### Searching crystals that contain iron for a target density

Which of 13 crystals that contain iron had a density of 5.5 g/cm³, within 0.3 g/cm³? To find out, we calculated the density of one candidate at a time, using PBEsol in VASP.

To guide the search, we used the mean atomic mass, which was already known for all candidates. The table below gives it.

| candidate | structure | mean atomic mass (u) |
|---|---|---|
| Mn3FeNi4 | P4/mmm | 56.9 |
| CdFePtPb | P4mm | 142.6 |
| Fe3Co2Ni6Pd | Pm | 62.0 |
| FeNi2Pd | Pmm2 | 69.9 |
| Fe3Ni3Sn2 | P-6m2 | 72.6 |
| YFePt4 | P-6m2 | 154.2 |
| FeCoNiPt | Imm2 | 92.1 |
| ZnFeO2 | P-6m2 | 38.3 |
| CdFeSeS | Cm | 69.8 |
| MnFeNi6 | Pmm2 | 57.9 |
| ZrFe2PbO6 | R3 | 50.6 |
| GaFe2Ru | Heusler | 70.6 |
| Fe3Si | Pm-3n | 48.9 |

Among crystals that contain iron, a higher mean atomic mass had mostly gone together with a higher density in earlier results. This pattern helped us decide which candidate to try.

The first candidate was FeCoNiPt, and its density came out as 12.9 g/cm³.

The result was above the target. We therefore picked ZnFeO2, with a lower mean atomic mass of 38.3 u, and got 5.6 g/cm³.

Its result fell within the tolerance of the target, and we ended the search after two runs.